**Finding the thickness of a film with (100) faces that gives Ga3Co (P4_2/mnm) its wanted density of states near the Fermi level**

For Ga3Co (P4_2/mnm), we search for the thickness of a film with (100) faces that brings the density of states near the Fermi level to 0.560 states/eV per atom, within 0.006 states/eV per atom. Each run uses PBE in VASP. Only the settings 6.3, 9.4, 12.5 and 15.7 Å are available for a run, and the search stays within them.

The first run, at 12.5 Å, gives 0.542 states/eV per atom.

Too low, and with only one run we cannot yet choose a direction. At 15.7 Å, the second run yields 0.510 states/eV per atom.

This moves away from the target. We therefore turn to the other side and try 6.3 Å, which yields 0.790 states/eV per atom.

Between 6.3 Å and 12.5 Å the value crosses the target, so we calculate at 9.4 Å next and find 0.557 states/eV per atom.

The result falls within the tolerance, which completes the search.